## Lattice parameter c of InCuAg (P-6m2) as a function of pressure

This section determines, by r2SCAN calculations in VASP, the pressure for which the lattice parameter c of InCuAg (P-6m2) is 10.9403 Å, within 0.0100 Å. Calculations can be carried out only at the following settings: 0, 3, 6 and 9 GPa.

The search begins at 9 GPa, where the result is 10.8572 Å.

At this stage the result was too low. It is known that pressure usually shortens the lattice parameters. Accordingly, the search moved to 6 GPa, where the calculated value was 10.9429 Å.

This satisfies the tolerance. In total the search comprised two runs.